The question is at which strain along [001] under uniaxial stress the Fermi velocity of VPt (Pmma) reaches 3.237 ×10⁵ m/s, within 0.006 ×10⁵ m/s. We answer it with r2SCAN calculations in the unnamed code. Only 0, +1.5, +3 and +4.5 % are possible settings for a run here.

Run one, at 0 %: 3.274 ×10⁵ m/s.

The first run used an end of the available range and gave a value above the target. Only settings on one side remain, so +1.5 % is run next. It gives 3.240 ×10⁵ m/s.

This is close enough to 3.237 ×10⁵ m/s, within the tolerance. The search ends after two runs.